Target volume per atom within a set of crystals that contain iron

Among 11 crystals that contain iron, one is sought whose volume per atom equals 7.7 Å³ to within 0.6 Å³. Calculations with rev-vdW-DF2 in VASP are made for a single candidate at a time. The candidates, with their previously known mean atomic masses, are these:

| candidate | structure | mean atomic mass (u) |
|---|---|---|
| FeCl2 | P-3m1 | 42.2 |
| NbFeS4 | Pm | 46.2 |
| FePd | CsCl type | 81.1 |
| NbFeTe2Se2 | P2/m | 93.6 |
| Fe3CoTe4 | P-4m2 | 92.1 |
| Sr2FeClO3 | P4/nmm | 44.9 |
| FeB | I4_1/amd | 33.3 |
| TaFeTe4 | P-6m2 | 124.5 |
| TaFeTe4 | P2/m | 124.5 |
| BeFeCo2 | Heusler | 45.7 |
| FeCoP2S6 | C2 | 36.9 |

In earlier work on crystals that contain iron, those with a higher mean atomic mass were mostly found to have a larger volume per atom. Candidates are picked with this in mind.

The search starts with NbFeS4, which gives 17.3 Å³. With the value above the target, a candidate with a lower mean atomic mass is needed, and FeB (33.3 u) gives 7.9 Å³. With this the search is complete after two runs: this is the crystal required.